A search over point defects in crystals that contain nitrogen for a chosen change in volume per atom

In this exercise we look among 11 point defects in crystals that contain nitrogen for one with a change in volume per atom of 2.3 %, within 0.3 %. The change in volume per atom is calculated for one candidate at a time with GFN1-xTB in tblite.

The following table shows the distance to the site's neighbours for each candidate, as obtained in earlier calculations.

| candidate | crystal structure | defect | mean distance to neighbours (Å) |
|---|---|---|---|
| B4P3N | P-43m | Se-doped, cell of 32 atoms | 2.037 |
| Ti4CN3 | P4/mmm | B-doped, cell of 32 atoms | 2.142 |
| ScTi3N4 | Cmmm | 6.25% C | 2.107 |
| B5As2N3 | R3m | 16.7% Sn | 2.096 |
| Ti7CN6 | R-3m | 16.7% O | 2.170 |
| YGa6InN8 | P-42m | Si-doped, cell of 32 atoms | 1.777 |
| Al2Ga4As5N | Pm | Hg-doped, cell of 24 atoms | 2.611 |
| Ti5CN4 | R-3m | 25% O | 2.173 |
| B2AsN | Pm | 16.7% Si | 2.509 |
| Ti7C3N4 | R3m | 25% S | 2.519 |
| SiN2 | Pa-3 | Ge-doped, cell of 24 atoms | 2.051 |

Earlier results for point defects in crystals that contain nitrogen show that those with a larger distance to the site's neighbours mostly have a larger change in volume per atom, and we use this to guide the choice of candidates.

We begin the search with ScTi3N4 with 6.25% C, obtaining a change in volume per atom of 0.6 %. Since we are below the target, the next candidate should have a larger distance to the site's neighbours. We choose Ti7CN6 with 16.7% O, whose distance to the site's neighbours is 2.170 Å, and get 1.4 %. From the last two results, a linear estimate gives a distance to the site's neighbours of roughly 2.241 Å. Among the candidates left, Ti5CN4 with 25% O is nearest with 2.173 Å. The result is 2.1 %. This crystal is therefore the one we were looking for, and the search ends here.